## The transverse speed of sound of crystals of space group Pm that contain phosphorus and the closest match to a target

Among 16 crystals of space group Pm that contain phosphorus, which one reaches a transverse speed of sound of 2.95 km/s within 0.05 km/s? MACE-MPA-0 calculations in MACE test one candidate at a time.

Earlier calculations give the volume per atom of each candidate:

\begin{tabular}{lr}
\hline
candidate & volume per atom (Å³) \\
\hline
Ga3In5Sb4P4 & 28.82 \\
HfTiNb4Mn2P4 & 14.65 \\
Fe6Ni2As3P & 12.22 \\
Co4W4B2AsP & 11.38 \\
GaIn3Sb3P & 32.04 \\
In3SbAsP & 30.64 \\
Al4SbPN2 & 16.35 \\
Al4Sb2AsP & 25.51 \\
GaIn5SbAs4P & 29.21 \\
In3AsPN & 23.27 \\
Ga10SbAsP8 & 21.93 \\
In6As5P & 29.15 \\
Ta2Nb2AsP3 & 15.98 \\
Ga6Sb2AsP3 & 24.02 \\
AlGaIn6P8 & 25.21 \\
Al2In2SbAs2P & 26.77 \\
\hline
\end{tabular}

Earlier results for crystals of space group Pm that contain phosphorus show that those with a larger volume per atom mostly have a lower transverse speed of sound. This guides the choice among the candidates.

1. The search starts with GaIn3Sb3P, which gives 1.93 km/s.
2. The result is too low. A crystal with a smaller volume per atom follows, Ta2Nb2AsP3 at 15.98 Å³, and gives 3.53 km/s.
3. By a linear estimate, the target lies at a volume per atom of about 21.80 Å³. The next candidate is Ga10SbAsP8, nearest at 21.93 Å³, with a result of 2.98 km/s.

This is the crystal that was looked for, and the search stops here.